We look for the pressure at which the lattice parameter c of K3Sb (P6_3/mmc) reaches 10.32 Å, within 0.04 Å, using r2SCAN in VASP. Any run has to use one of 0, 1, 2 and 4 GPa.

Starting at 0 GPa, the calculation yields 10.77 Å. The value so far is too high. Since pressure usually shortens the lattice parameters, the next run uses 1 GPa, which gives 10.51 Å. Linearly, the last two runs point to about 1.7 GPa. Running at 2 GPa, the nearest available, yields 10.30 Å. That is close enough to the target of 10.32 Å, and the search stops here.